### Screening of crystals that contain lead for a target longitudinal speed of sound

Calculations with MACE-MPA-0 in MACE are used to find, among 15 crystals that contain lead, a crystal whose longitudinal speed of sound equals 3.19 km/s to within 0.10 km/s. Only one candidate is calculated at a time.

Known values of the mean atomic mass are collected for every candidate in the table below.

| candidate | mean atomic mass (u) |
|---|---|
| Mg2Pb (antifluorite) | 85.27 |
| GePb2C (P-4m2) | 124.76 |
| Mg4SiPbO8 (F-43m) | 32.89 |
| TiPbSeO2 (P4/mmm) | 73.21 |
| SrSn2PbO6 (Fm-3m) | 62.82 |
| SnPb3Te3S (P4/mmm) | 144.40 |
| BaNb2PbO6 (P4/mmm) | 62.63 |
| In2PbO4 (Cc) | 71.55 |
| LaTiAlPbO6 (P4/nmm) | 51.70 |
| SnPbBiSbCl2O4 (Amm2) | 79.15 |
| Ba2GePbO6 (P4/mmm) | 65.05 |
| BaHf2PbO6 (Pmm2) | 79.75 |
| Li2PbO2 (C2/c) | 50.62 |
| Sr2TiPbO6 (P4/mmm) | 52.63 |
| Ge2SnPb (P-4m2) | 117.79 |

The choice of the next candidate was guided by earlier results for crystals that contain lead, according to which the longitudinal speed of sound mostly falls as the mean atomic mass rises.

For BaNb2PbO6, the first candidate, the longitudinal speed of sound is calculated to be 5.75 km/s. A crystal with a higher mean atomic mass is required because the result lies above the target. Ge2SnPb, with a mean atomic mass of 117.79 u, is calculated next and gives 2.95 km/s. Since the value is too low, the search moves to a lower mean atomic mass. For BaHf2PbO6, with 79.75 u, 5.37 km/s is obtained. With the result above the target, Mg2Pb is selected next for its higher mean atomic mass of 85.27 u. This yields 3.16 km/s. As this value lies within the tolerance of the target, the search among the crystals was concluded with this candidate.